The task is to find, among 11 crystals of space group R3m, a crystal with a minimum direct gap of 1.488 eV, within 0.060 eV. We calculate the minimum direct gap for one candidate after another, with vdW-DF-cx in SIESTA. From earlier calculations, the volume per atom of each candidate is already known. The values are listed below.

| candidate | volume per atom (Å³) |
|---|---|
| Sb2Te2Se | 30.94 |
| LiAlSe2 | 23.34 |
| AlInPCl | 23.32 |
| ScInH2F2 | 15.62 |
| AlInAs2 | 26.15 |
| GaAlP2 | 21.16 |
| ZrTiPb2O6 | 13.35 |
| InTe | 35.83 |
| RbK3SeS4 | 31.28 |
| MgZnO2 | 12.18 |
| GaInS2 | 24.06 |

The choice is guided by what earlier results show for crystals of space group R3m. Within this group, a larger volume per atom mostly comes with a smaller minimum direct gap.

We begin with InTe, which gives 0.211 eV. This is too low, so we turn to a crystal with a smaller volume per atom: AlInPCl, whose volume per atom is 23.32 Å³. It gives 1.447 eV. Since this falls within the tolerance, this crystal is the answer, found after two runs.